# Screening crystals of the WC type for a wanted lattice parameter a

Goal: among 9 crystals of the WC type, find one whose lattice parameter a is 2.83 Å, allowing 0.01 Å either way. We run PBE+rVV10L in VASP 6.6.1 for one candidate at a time. Known mean atomic mass of the candidates:

| candidate | mean atomic mass (u) |
|---|---|
| MoP | 63.46 |
| WC | 97.93 |
| NbC | 52.46 |
| InCu | 89.18 |
| VC | 31.48 |
| MoN | 54.98 |
| TaP | 105.96 |
| NbN | 53.46 |
| InAg | 111.34 |

In earlier results for crystals of the WC type, the crystals with a larger lattice parameter a were mostly the ones with a higher mean atomic mass, so we use the mean atomic mass to guide the search.

1. Starting with NbC, we get 3.05 Å.
2. The result is above the target, so we move to a lower mean atomic mass and try VC, at 31.48 u. It gives 2.83 Å.

The result falls inside the tolerance, so this crystal is the one we were after.